We sought the strain along [110] under uniaxial stress at which the mean nearest-neighbour distance of NaMn2InTe4 (I-42m) reaches 2.7901 Å, within 0.0005 Å, using PBE calculations in VASP. Within this study, runs can be made at 0, +1.5, +3 and +4.5 % and at no other setting.

The first run, at 0 %, gives 2.7798 Å. At this stage the result was too low. It is known that stretching a crystal usually moves its atoms apart, so +3 % was chosen next, giving 2.7865 Å.

The linear estimate from the last two runs is about +4.6 %. Choosing the nearest setting, +4.5 %, gives 2.7903 Å. This lies within the tolerance, and the search for 2.7901 Å ended after three runs.

In the following table, the runs are collected in the order in which they were carried out.

| strain (%) | mean nearest-neighbour distance (Å) |
|---|---|
| 0 | 2.7798 |
| 3 | 2.7865 |
| 4.5 | 2.7903 |